At what strain along [010] under uniaxial stress does the transverse strain of HfTiO4 (C2/m) reach -0.8 %, within 0.1 %? This is determined by calculations with PET-OMAD-S in UPET. The available settings are limited to -3, -1.5, +1.5 and +3 %, and no runs can be made at other values.

Starting at -3 %, the result is 1.0 %. As a crystal that is stretched in one direction usually shrinks across it, and the present result is too high, the setting +1.5 % lies on the appropriate side. Its run gives -0.4 %.

A straight line through the last two runs reaches the target at about +2.8 %. The nearest setting available is +3 %, which gives -0.8 %. This value meets the tolerance, and no further runs are needed.

All runs described above are listed below in the order in which they were made.

```
strain (%)	transverse strain (%)
-3	1.0
1.5	-0.4
3	-0.8
```